Using PBEsol in Quantum ESPRESSO 7.5, we look for the biaxial strain in the (0001) plane at which the volume per atom of CaYMg4 (P-6m2) equals 26.02 Å³ to within 0.06 Å³. Only the settings -1.6, -0.8, 0, +0.8 and +1.6 % can be computed, and the search is restricted to these values.

Our starting point is 0 %, which gives 26.32 Å³. The result so far is too high, and stretching a crystal usually gives it more volume. On that basis the search continues with -1.6 %, which returns 25.72 Å³. A straight line through the last two runs reaches the target at about -0.80 %. The nearest available setting is -0.8 %, which gives 26.02 Å³. The result lies within the tolerance, which completes the search after three runs.

The table below lists all of the runs described above, in the order in which they were made.

| strain (%) | volume per atom (Å³) |
|---|---|
| 0 | 26.32 |
| -1.6 | 25.72 |
| -0.8 | 26.02 |